Of 16 crystals of three elements, one is sought whose maximum zone-centre phonon frequency without LO shift comes to 391.9 cm⁻¹, within 10.0 cm⁻¹. Each candidate is calculated in turn with PET-OMAD-S in UPET 0.3.1. Known values of the mean atomic mass for all candidates:

\begin{tabular}{lrr}
\hline
candidate & structure & mean atomic mass (u) \\
\hline
Zn2Cd3Pt3 & Pmm2 & 131.7 \\
Al2PN & P-4m2 & 24.7 \\
Sn2Se3S & Fmm2 & 84.4 \\
RbZnF3 & cubic perovskite & 41.6 \\
WMo3Si8 & Immm & 58.0 \\
Cd4TeSe3 & P-43m & 101.8 \\
InAg3Se2 & Pmmm & 99.4 \\
WMoSe6 & P4mm & 94.2 \\
ZrTaN2 & Pmma & 75.0 \\
In5Sb4P & R3m & 109.2 \\
Al2CdS4 & I-4 & 42.1 \\
GaTlSe2 & I4/mcm & 108.0 \\
MgZn2Se3 & P3m1 & 65.3 \\
Ba2CaN2 & I4/mmm & 68.6 \\
TiNbSi2 & Cmmm & 49.2 \\
BaNaAl8 & Cmmm & 37.6 \\
\hline
\end{tabular}

The search is guided by a trend seen in earlier results for crystals of three elements: where the mean atomic mass is higher, the maximum zone-centre phonon frequency without LO shift is mostly lower.

For the first candidate, Zn2Cd3Pt3, the maximum zone-centre phonon frequency without LO shift comes out as 202.5 cm⁻¹. The value is too low. With a lower mean atomic mass of 84.4 u, Sn2Se3S is next and gives 334.8 cm⁻¹. Drawing a straight line through the last two results gives a mean atomic mass of about 64.0 u. MgZn2Se3, with 65.3 u, lies nearest and yields 304.9 cm⁻¹. This goes against the rule of thumb: the value for MgZn2Se3 lies further from the target. Other factors besides the mean atomic mass play a part. To raise the result, a crystal with a lower mean atomic mass is taken: Al2CdS4 (42.1 u). Its result is 440.7 cm⁻¹. A linear estimate from the last two results points to a mean atomic mass of about 50.4 u. The closest remaining candidate is TiNbSi2, at 49.2 u, which gives 387.9 cm⁻¹. The result lies within the tolerance, so this crystal is the one sought. The search took five runs.